The question is which biaxial strain in the (11-20) plane brings the mean nearest-neighbour distance of ZrFe6Ge6 (P6/mmm) to 2.536 Å, within 0.005 Å. It is answered by MACE-MPA-0 calculations carried out with MACE 0.3.16. Runs are available at -2.4, -1.2, 0, +1.2 and +2.4 % and at no intermediate or further settings.

The first calculation is done at 0 % and gives 2.516 Å. It is known that stretching a crystal usually moves its atoms apart. With the current value too low, this points to +1.2 % as the next setting. The run gave 2.539 Å. This meets the target within the tolerance. The search stops here, with two runs made in total.